### Setting the volume per atom of Ge3Sn (P3m1) by variation of share of Ge replaced by Si

The question is at which share of Ge replaced by Si the volume per atom of Ge3Sn (P3m1) reaches 24.1 Å³, within 0.1 Å³. Calculations with r2SCAN in VASP 6.6.1 are used to answer it. The accessible settings are limited to 0, 11.1, 55.6, 88.9 and 100 %, and the answer is therefore confined to these values.

The series began at 0 %, with a result of 25.8 Å³. Because the first run was made at the extreme setting and its result was too high, the search can proceed in one direction only. The run at 11.1 % followed and gave 25.5 Å³. A straight line through the last two runs reaches the target at about 63 %. The nearest available setting, 55.6 %, gave 24.4 Å³. The direction was correct but the step too small. Continuing to 88.9 % gave 23.7 Å³. No available setting gives a result within the tolerance. The two settings on either side of the target of 24.1 Å³ are 55.6 % and 88.9 %, and the closer of them is 55.6 %, which gave 24.4 Å³. Linear interpolation between their results indicates a setting of about 70 %.

The following table lists the runs in the order of their execution.

| share replaced (%) | volume per atom (Å³) |
|---|---|
| 0 | 25.8 |
| 11.1 | 25.5 |
| 55.6 | 24.4 |
| 88.9 | 23.7 |